**Adjusting the biaxial strain in the (010) plane to obtain a chosen band gap for SiGeSn2O8 (Cmm2)**

The aim of this part is to find the biaxial strain in the (010) plane at which the band gap of SiGeSn2O8 (Cmm2) reaches 0.943 eV, to within 0.060 eV, using PBEsol calculations in VASP 6.6.1. Only the settings -1.5, 0, +1.5 and +3 % were available for the runs.

Starting at 0 %, the calculation returns 1.355 eV. The result is above the target, but with only one run it is not clear in which direction to change the setting, so I ran a second calculation at +3 %, giving 0.747 eV. A straight line through the last two runs reaches the target at about +2.0 %, so the next run was made at the nearest available setting, +1.5 %, which gives 1.052 eV. Neither +1.5 % nor +3 % meets the tolerance, although the target of 0.943 eV lies between their results and the two settings are neighbours. The closest result is 1.052 eV, from +1.5 %. Drawing a straight line between both results gives about +2.0 % for the target.